Task: find which of 12 crystals that contain magnesium has a minimum direct gap of 3.706 eV within 0.100 eV, calculating the minimum direct gap with PBE+U in VASP 6.6.1 for one candidate at a time. Each structure was first relaxed with PBEsol. The table gives the known mean atomic mass for every candidate.

<table>
<tr><th>candidate</th><th>structure</th><th>mean atomic mass (u)</th></tr>
<tr><td>MgZnO2</td><td>P3m1</td><td>30</td></tr>
<tr><td>Mg2SeSO8</td><td>Amm2</td><td>24</td></tr>
<tr><td>MgCuHBr2</td><td>P2/m</td><td>50</td></tr>
<tr><td>Mg2ZnO3</td><td>P-3m1</td><td>27</td></tr>
<tr><td>MgCu2SnTe4</td><td>I-4</td><td>98</td></tr>
<tr><td>Mg2Zn3CdO6</td><td>P3m1</td><td>38</td></tr>
<tr><td>Rb2MgZnF6</td><td>P4/mmm</td><td>37</td></tr>
<tr><td>Mg3Zn2O5</td><td>C2/m</td><td>28</td></tr>
<tr><td>MgSc4ZnSe8</td><td>F-43m</td><td>64</td></tr>
<tr><td>CaMgSc4Se8</td><td>F-43m</td><td>63</td></tr>
<tr><td>MgPbSeS</td><td>P3m1</td><td>86</td></tr>
<tr><td>Mg2Zn3Te5</td><td>R3m</td><td>88</td></tr>
</table>

Guide: for crystals that contain magnesium, earlier results show a smaller minimum direct gap mostly where the mean atomic mass is higher. First: Mg2Zn3CdO6, giving 1.873 eV. The result is too low. Mg2SeSO8, with the lower mean atomic mass of 24 u, follows and gives 3.724 eV. The result meets 3.706 eV within the tolerance, and this crystal is the one looked for.